Finding a target minimum direct gap among crystals of space group P4/mmm

Calculations with WC in Elk 10.4.9, one candidate at a time, should find which of 8 crystals of space group P4/mmm has a minimum direct gap of 1.21 eV within 0.06 eV. We use crystal structures that PBE relaxed beforehand. For every candidate, we already know the mean atomic mass, listed here:

```
candidate  mean atomic mass (u)
Sr2ZrTiO6                  41.0
CaTiTeO2                   49.5
NaCuCl2                    39.4
ZrTiPb2O6                  64.9
BaSrHf2O6                  67.8
CaTiSO2                    30.4
CaTiSeO2                   39.8
CaHfSO2                    56.5
```

To choose among the candidates, the search uses what earlier results show for crystals of space group P4/mmm, namely that a higher mean atomic mass mostly comes with a larger minimum direct gap. For ZrTiPb2O6, the first candidate, the calculated minimum direct gap is 1.66 eV. The result lies above the target. We therefore turn to CaHfSO2, whose mean atomic mass of 56.5 u is lower, and obtain 2.69 eV. The value for CaHfSO2 moves the wrong way. Clearly the mean atomic mass is not all that counts. A lower mean atomic mass should bring the value down, so we try NaCuCl2 (39.4 u) and find 1.17 eV. This crystal is therefore the one the search looks for.